**Dependence of the density of SiO2 (P6_222) on biaxial strain in the (10-10) plane**

Calculations with LAMMPS 22 Jul 2025 at the rigid-ion Morse level are used to find the biaxial strain in the (10-10) plane at which SiO2 (P6_222) has a density of 2.43 g/cm³ ± 0.01 g/cm³. The permitted settings are -2.4, -1.2, 0, +1.2 and +2.4 %. No other values can be requested.

The search starts at 0 %, which gives 2.40 g/cm³.

The current value is too low. Since stretching a crystal usually lowers its density, the next setting is −1.2 %, which gives 2.43 g/cm³.

The result matches 2.43 g/cm³ within the tolerance. The search ends after two runs.